Target: a strain normal to the plane of 1.77 % for FeCo2Si (Heusler), within 0.20 %. Setting: biaxial strain in the (001) plane. Method: MACE-MPA-0 in MACE. Calculations are available only at -1, -0.5, +0.5 and +1 %.

At -0.5 %, the result is 0.80 %. The value so far is too low. Since a crystal that is stretched in a plane usually gets thinner across it, the next run uses -1 %. It gives 1.66 %. The tolerance is met, and the search ends here.